The question is this. At what strain along [100] under uniaxial stress does the minimum direct gap of SiGeO4 (Cmmm) reach 4.779 eV, within 0.008 eV? We answer it with mBJ calculations in VASP 6.6.1. The geometries come from an earlier relaxation with PBEsol. Only a fixed set of settings is allowed: -1.5, -0.75, 0, +0.75 and +1.5 %.

At +1.5 %, the starting point, the value is 4.694 eV. Starting at an extreme setting gave a value that was too low. Only one direction is now open. The next run uses +0.75 % and returns 4.734 eV. A linear estimate from the last two points puts the target near −0.09 %. We run at 0 %, the closest setting on offer, and get 4.776 eV. The result falls within the tolerance. No further runs are needed.